### Locating the thickness of a film with (110) faces that sets the ionisation energy of BeSnP2 (I-42d)

The aim was to find the thickness of a film with (110) faces that brings the ionisation energy of BeSnP2 (I-42d) to 5.463 eV, within 0.007 eV. The calculations used r2SCAN+D3(BJ) in the unnamed code. The accessible settings are restricted to 3.8, 5.7, 7.6 and 9.5 Å.

At 5.7 Å, the first calculation gave 5.499 eV. Since one run alone gives no direction and the value was too high, a second run followed at 9.5 Å. It yielded 5.447 eV. The runs at 5.7 Å and 9.5 Å enclose the target. The next run, at 7.6 Å, gave 5.465 eV. This meets the tolerance. In total, the search required three runs.